## Finding the biaxial strain in the (100) plane that gives Ga3As2P (Pmm2) the wanted density

So here's the problem: for Ga3As2P (Pmm2), what biaxial strain in the (100) plane gives a density of 4.556 g/cm³, to within 0.010 g/cm³? We'll work it out with PET-OMat-S calculations in UPET. Runs exist for 0, +1, +2 and +3 %. Those are the only settings we can pick from.

Starting at 0 %, the result is 4.736 g/cm³.
The current value is too high. It is known that stretching a crystal usually lowers its density. Following that, the next setting is +2 %, with a result of 4.594 g/cm³.
A straight line through the last two results hits the target at roughly +2.5 %. The nearest setting to that is +3 %, which gives 4.521 g/cm³.
Here we run out of settings. The target, 4.556 g/cm³, falls between the results for +2 % and +3 %, which sit next to each other in the list, yet both miss the tolerance. The nearest is +3 % with 4.521 g/cm³, and a linear estimate between them puts the target at roughly +2.5 %.

Putting it all together, this table shows each run in the sequence we did them.

```
strain (%)  density (g/cm³)
0                     4.736
2                     4.594
3                     4.521
```